# Searching over the biaxial strain in the (001) plane for a wanted mean nearest-neighbour distance of CaF2 (fluorite)

The task is to find the biaxial strain in the (001) plane at which CaF2 (fluorite) has a mean nearest-neighbour distance of 2.403 Å. A deviation of 0.003 Å is allowed. Each run uses PBEsol in GPAW. The runs are limited to 0, +1.5, +3 and +4.5 %.

The first run is at 0 %. It gives 2.349 Å. The result so far is too low. We know that stretching a crystal usually moves its atoms apart. So the next run uses +1.5 %. It gives 2.366 Å. A straight line through the last two runs reaches the target at about +4.8 %. The nearest available setting is +4.5 %. It gives 2.403 Å. The result agrees with 2.403 Å within the tolerance. The search ends after three runs.